Which of 15 crystals of space group R-3 has a maximum zone-centre phonon frequency without LO shift of 303.8 cm⁻¹, within 10.0 cm⁻¹, is settled here by calculating the candidates one after another with PBE in Quantum ESPRESSO 7.5.

Values of the volume per atom, known from earlier calculations, are collected below for all candidates.

| candidate | volume per atom (Å³) |
|---|---|
| CsSbF6 | 20.4 |
| TiZnO3 | 10.7 |
| KAsF6 | 15.6 |
| Al2O3 | 9.3 |
| Li8ZrO6 | 9.1 |
| NaSbO3 | 13.7 |
| Li2TaSbO6 | 10.8 |
| MgSiO3 | 9.1 |
| CsBiF6 | 21.1 |
| La2MgTiO6 | 12.4 |
| CaPdCl6 | 25.4 |
| CaPtF6 | 16.3 |
| ZnPtF6 | 13.3 |
| Si | 18.2 |
| CaSnB2O6 | 11.3 |

Among crystals of space group R-3, a larger volume per atom has mostly gone with a lower maximum zone-centre phonon frequency without LO shift in earlier results, and the choice of candidates follows this.

First, Li8ZrO6 is calculated, giving a maximum zone-centre phonon frequency without LO shift of 649.0 cm⁻¹.

Since the value is too high, a crystal with a larger volume per atom is chosen next. This is Si, with 18.2 Å³, and it gives 467.2 cm⁻¹.

Too high a result points to a larger volume per atom, and CsSbF6, at 20.4 Å³, is calculated next, yielding 593.4 cm⁻¹.

Contrary to expectation, the value for CsSbF6 moves away from the target. Clearly volume per atom is not the only factor, and the search continues. With the value too high, CaPdCl6 follows, having a larger volume per atom of 25.4 Å³. It gives 304.9 cm⁻¹.

This crystal is therefore the one that was sought.